Target: a change in volume per atom of -0.48 %, within 0.05 %. The candidates are 12 tungsten-doped crystals. Their change in volume per atom is calculated one by one with PBE in Quantum ESPRESSO. The table below shows the distance to the site's neighbours for each candidate. These values come from earlier calculations.

| candidate | crystal structure | defect | mean distance to neighbours (Å) |
|---|---|---|---|
| TiMoN2 | P-6 | W-doped, cell of 36 atoms | 2.1206 |
| TaN | P6_3/mmc | W-doped, cell of 32 atoms | 2.1914 |
| Nb2N | CdI2 type | W-doped, cell of 27 atoms | 2.1678 |
| LaYTa2O8 | P2 | W-doped, cell of 24 atoms | 2.0264 |
| ZrMo2 | cubic Laves | W-doped, cell of 24 atoms | 3.1534 |
| NbMoCN | P3m1 | W-doped, cell of 36 atoms | 2.2148 |
| MoN | P6_3mc | W-doped, cell of 32 atoms | 2.1682 |
| Li2HfMoO6 | R3 | W-doped, cell of 40 atoms | 1.9418 |
| ZrN | I4/mmm | W-doped, −0.75% biaxial strain in the (001) plane, cell of 32 atoms | 2.2740 |
| ZrHfN2 | P4/mmm | W-doped, cell of 32 atoms | 2.3003 |
| HfVO4 | Pmn2_1 | W-doped, cell of 24 atoms | 1.9457 |
| TiN | rock salt | W-doped, cell of 32 atoms | 2.1524 |

Earlier results cover tungsten-doped crystals. In them, a smaller change in volume per atom usually accompanies a larger distance to the site's neighbours. That trend guides which candidate comes next.

1. The opening candidate is W-doped HfVO4, with a result of 2.51 %.
2. That is too high. The next candidate has a larger distance to the site's neighbours. It is W-doped ZrMo2, with a distance to the site's neighbours of 3.1534 Å. It gives -1.30 %.
3. That is too low. The next candidate has a smaller distance to the site's neighbours. It is W-doped ZrHfN2, with a distance to the site's neighbours of 2.3003 Å. It gives -0.89 %.
4. The value falls short. A smaller distance to the site's neighbours should help. W-doped MoN has 2.1682 Å and gives 0.09 %.
5. Drawn straight through the last two results, the line meets the target near 2.2450 Å in distance to the site's neighbours. W-doped ZrN comes nearest of the rest, at 2.2740 Å. The value is -0.63 %.
6. The last two results suggest, on a straight line, a distance to the site's neighbours of about 2.2520 Å. The nearest candidate still open is W-doped NbMoCN (2.2148 Å). Its result is -0.50 %.

The match is found. The search ends here, after six runs.